### On the biaxial strain in the (11-20) plane needed for a given volume per atom in Al2In3P5 (R3m)

Calculations with GFN1-xTB in tblite are used to find at which biaxial strain in the (11-20) plane the volume per atom of Al2In3P5 (R3m) comes to 23.93 Å³, within 0.04 Å³. Runs could be performed at -3, -2, -1 and 0 % and at no other settings.

The first run, at −1 %, gives 24.17 Å³.

Here the value was too high, and stretching a crystal usually gives it more volume. The next setting chosen on that basis was −2 %, giving 23.91 Å³.

The result falls within the tolerance, which concluded the search.

By interpolation, the value would be exactly 23.93 Å³ at about −1.92 %.